Task: find which of 11 crystals that contain hafnium has a formation energy of -0.6160 eV/atom, within 0.0400 eV/atom. The formation energy is calculated for one candidate at a time with PBE+D3(BJ) in GPAW. The known mean atomic mass of each candidate is listed below.

```json
[
  {"candidate": "HfTiVTe6", "structure": "P3m1", "mean atomic mass (u)": 116},
  {"candidate": "Zr2HfTaS8", "structure": "P3m1", "mean atomic mass (u)": 67},
  {"candidate": "ZrHf2SeS5", "structure": "P3m1", "mean atomic mass (u)": 76},
  {"candidate": "Hf3V2Te4Se6", "structure": "P3m1", "mean atomic mass (u)": 108},
  {"candidate": "Hf3TiSe5S3", "structure": "P3m1", "mean atomic mass (u)": 90},
  {"candidate": "ZrHfAs2Br2", "structure": "P2/m", "mean atomic mass (u)": 97},
  {"candidate": "HfSnTe2S2", "structure": "Pm", "mean atomic mass (u)": 103},
  {"candidate": "HfPt2S6", "structure": "P-31m", "mean atomic mass (u)": 85},
  {"candidate": "HfWS4", "structure": "P-3m1", "mean atomic mass (u)": 82},
  {"candidate": "ZrHfCl8", "structure": "P-1", "mean atomic mass (u)": 55},
  {"candidate": "HfSeS", "structure": "P3m1", "mean atomic mass (u)": 97}
]
```

Guiding rule, from earlier results for crystals that contain hafnium: the mean atomic mass and the formation energy mostly rise together, so a higher mean atomic mass points to a higher formation energy. Starting with HfWS4, the calculated formation energy is -1.1424 eV/atom. Too low. Moving to a higher mean atomic mass, Hf3V2Te4Se6 (108 u) is calculated and yields -0.8874 eV/atom. This is too low, so a crystal with a higher mean atomic mass is next: HfTiVTe6, with 116 u. It gives -0.5941 eV/atom. This is the crystal that was looked for, and the search ends.